We search 12 films with (11-20) faces for one with an ionisation energy of 4.68 eV, give or take 0.06 eV, running PBEsol+D3(BJ) in GPAW for one candidate at a time. We take structures that were relaxed beforehand with PBE, not with the method of these calculations.

The band gaps of the candidates come from earlier calculations and are listed below.

| candidate | crystal structure | film | band gap (eV) |
|---|---|---|---|
| AlInAs2(11-20) | R3m | 8.4 Å | 1.2 |
| AlH3(11-20) | R-3c | 11.2 Å | 1.6 |
| Cd2SeS(11-20) | P3m1 | 8.6 Å | 1.6 |
| AlBAs2(11-20) | R3m | 13.0 Å | 0.2 |
| HgZnTe2(11-20) | R3m | 4.5 Å | 1.7 |
| ZnSiN2(11-20) | R3m | 4.6 Å | 1.0 |
| Sb(11-20) | R-3m | 6.6 Å | 0.3 |
| CdSe(11-20) | NiAs type | 10.2 Å | 0.7 |
| Cd3TeSeS(11-20) | P3m1 | 6.6 Å | 1.4 |
| ZnHg2SeS2(11-20) | P3m1 | 8.3 Å | 1.0 |
| In2SbAs(11-20) | P3m1 | 9.0 Å | 0.9 |
| Zn2SeS(11-20) | P3m1 | 4.0 Å | 3.0 |

The choice follows a trend from earlier results: in films with (11-20) faces, the band gap and ionisation energy mostly rise together, so a larger band gap points to a higher ionisation energy. The calculation for Zn2SeS(11-20), our first pick, gives 6.08 eV. That is too high, so we move to a crystal with a smaller band gap: AlInAs2(11-20), at 1.2 eV. It gives 5.21 eV. We need a lower value and turn to Sb(11-20), with a smaller band gap of 0.3 eV. It returns 4.62 eV. This crystal fits 4.68 eV, so the search closes after three runs.